Which of 16 point defects in crystals that contain germanium has a maximum gap near the Fermi level of 3.2 eV, within 0.1 eV? The maximum gap near the Fermi level is calculated with PBEsol in VASP 6.6.1, one candidate at a time.

Earlier calculations give the following values of distance to the site's neighbours for the candidates.

```
candidate   crystal structure                      defect  mean distance to neighbours (Å)
BeCdGe2P4                 I-4  Pb-doped, cell of 40 atoms                             2.60
ZrHfGe2O8               I-4m2  Al-doped, cell of 36 atoms                             1.75
Si2GeN4                    Cc  Bi-doped, cell of 28 atoms                             2.15
Ge3Sn3N8                   Pm                     6.25% C                             2.03
Zr2HfGeO8                 I-4   N-doped, cell of 24 atoms                             2.15
AlCuGeSe4                 I-4  Hg-doped, cell of 35 atoms                             2.63
MnGeO3                    R-3  Sb-doped, cell of 40 atoms                             2.13
Li2ZnGeO4                  Pc                     12.5% N                             1.98
Hf2SiGeO8                 I-4   V-doped, cell of 24 atoms                             2.10
Ba2ZnGe2O7            P-42_1m  Sb-doped, cell of 24 atoms                             1.98
SiGe5N8                    Pm  Al-doped, cell of 28 atoms                             1.84
Ga2In2GeO8                 Cm  Hg-doped, cell of 26 atoms                             2.32
In2Ge2O7                 C2/m  Sb-doped, cell of 33 atoms                             1.93
Si2GeSnO8                Cmmm  In-doped, cell of 48 atoms                             2.08
Hf3Ge3N8                   R3   C-doped, cell of 28 atoms                             2.02
GeSnO4                   Cmmm  Hf-doped, cell of 24 atoms                             2.06
```

The choice of candidates follows a trend seen in earlier results for point defects in crystals that contain germanium, where a larger distance to the site's neighbours mostly goes with a smaller maximum gap near the Fermi level.

1. For Li2ZnGeO4 with 12.5% N, the first candidate, the maximum gap near the Fermi level comes out as 1.9 eV.
2. With the result too low, the search turns to a smaller distance to the site's neighbours. Al-doped SiGe5N8, with 1.84 Å, gives 2.6 eV.
3. Too low. Moving to a smaller distance to the site's neighbours, the next candidate is Al-doped ZrHfGe2O8 (1.75 Å), with a result of 4.2 eV.

Outcome of the screening: no match. Expected range of distance to the site's neighbours, from the results and the search rule: 1.75 Å to 1.84 Å. Untried candidates in that range: none. Closest computed value: 2.6 eV, for Al-doped SiGe5N8.